**Strain along [010] under uniaxial stress as a control on the uniaxial stress of Ni3PtSi4 (Cmc2_1)**

The task is to find the strain along [010] under uniaxial stress at which Ni3PtSi4 (Cmc2_1) has a uniaxial stress of -2.7 GPa, to within 0.3 GPa. The calculations use WC in SIESTA. The choice of settings is limited to -1.6, -0.8, +0.8 and +1.6 %.

Starting at +1.6 % gives 2.6 GPa. The value so far is too high. Since more stretching needs more tensile stress, the next run uses +0.8 %. It gives 1.3 GPa. A straight line through the last two runs reaches the target at about -1.66 %. The nearest available setting is -1.6 %, which gives -2.7 GPa. The result lies within the tolerance, and the target of -2.7 GPa is met after three runs.

Below, the runs described above are listed in the order they were made.

\begin{tabular}{lr}
\hline
strain (\%) & uniaxial stress (GPa) \\
\hline
1.6 & 2.6 \\
0.8 & 1.3 \\
-1.6 & -2.7 \\
\hline
\end{tabular}